Which of 11 crystals that contain aluminium has a bulk modulus of 175.1 GPa, to within 7.0 GPa? To answer this, candidates are calculated one after another with PBE, using VASP 6.6.1. For each candidate, the formation energy has been determined in earlier calculations. These values are as follows.

| candidate | formation energy (eV/atom) |
|---|---|
| AlGaIn2S6 (P-6m2) | -0.5875 |
| YAl2N3 (P-3m1) | -1.1526 |
| Al6Sb3As2P (P31m) | -0.2900 |
| AlGaInSb3 (P3m1) | -0.1198 |
| AlGa3In2Sb6 (P3m1) | -0.1300 |
| Al3RhIr2 (P-3m1) | -0.9905 |
| MgAl (WC type) | 0.0404 |
| Al4AsP3 (R3m) | -0.5878 |
| Al4GaSbAs4 (R3m) | -0.3693 |
| TiAlIr2 (P4/mmm) | -0.9123 |
| AlCo (CsCl type) | -0.6072 |

The choice among the candidates draws on earlier results for crystals that contain aluminium, in which those with a higher formation energy mostly have a lower bulk modulus. The first candidate is Al4AsP3, whose bulk modulus comes out as 78.6 GPa. Because the result is too low, a candidate with a lower formation energy followed, namely YAl2N3 with -1.1526 eV/atom. The calculated value is 200.3 GPa. From a linear estimate through the last two points, a formation energy of about -1.0356 eV/atom is expected to meet the target. Al3RhIr2, with -0.9905 eV/atom, lies closest, and it gave 218.5 GPa. Contrary to the guiding tendency, Al3RhIr2 led away from the target, which suggests that factors other than formation energy play a part. Further candidates are examined below. Since the value exceeds the target, the next candidate was chosen with a higher formation energy. This is TiAlIr2, at -0.9123 eV/atom, and the result was 229.5 GPa. For TiAlIr2, the rule of thumb did not hold: the result moved away from the target. Evidently more than the formation energy is involved, and the search proceeds. Because the result is too high, a candidate with a higher formation energy followed, namely AlCo with -0.6072 eV/atom. The calculated value is 179.5 GPa. This crystal meets the requirement, and the search is accordingly closed.